I sought the strain along [0001] under uniaxial stress at which the volume per atom of ZnS (wurtzite) reaches 20.73 Å³ within 0.01 Å³, using PBE calculations in SIESTA 5.4.2. Calculations can be carried out only at the following settings: -0.5, 0, +0.5 and +1 %.

I began at 0 % and obtained 20.69 Å³. The value obtained so far was too low. Since stretching a crystal usually gives it more volume, I chose +0.5 % as the next setting, which gave 20.73 Å³. This lies within the tolerance around the target of 20.73 Å³, so I ended the search after two runs.